The formation energy should be −0.840 eV/atom, within 0.070 eV/atom. Candidates: 16 crystals that contain arsenic, calculated in turn with PBE+U in VASP 6.6.1. The table lists the mean atomic mass, known beforehand, for each candidate.

\begin{tabular}{lr}
\hline
candidate & mean atomic mass (u) \\
\hline
NaCoAs3O9 (Cc) & 32.2 \\
BaMn2As2O10 (Fddd) & 37.1 \\
KMn2As2O8 (R-3) & 32.8 \\
EuRhAs2 (Pnma) & 101.2 \\
NiCuAs2O7 (P2\_1) & 34.9 \\
Eu3TlAs3 (Pnma) & 126.4 \\
CaFe2As2O8 (P1) & 33.0 \\
RbMnAsO4 (Pnma) & 39.9 \\
EuGa2As2 (P2/m) & 88.2 \\
VCd2AsO6 (Cmc2\_1) & 44.7 \\
KEuCr4As4 (P4/mmm) & 69.9 \\
EuTl3Sb2As (P6\_3/mmc) & 154.8 \\
Sr11Eu3Sn3As12 (R3) & 92.2 \\
SrCo2As2O8 (P-1) & 37.2 \\
Eu2Cd2As3 (C2/m) & 107.6 \\
NiHgAs2O7 (C2/c) & 47.4 \\
\hline
\end{tabular}

Earlier results for crystals that contain arsenic show that those with a higher mean atomic mass mostly have a higher formation energy. This guides the choice of the next candidate.

Run 1, RbMnAsO4: −2.007 eV/atom.

To bring the value up, Eu2Cd2As3 is chosen for its higher mean atomic mass (107.6 u). Result: −0.762 eV/atom.

Linear estimate: target near mean atomic mass 103.4 u. EuRhAs2, at 101.2 u, is closest among those left and gives −0.807 eV/atom.

That is within the tolerance around the target of −0.840 eV/atom, so this crystal is the answer. The search took three runs.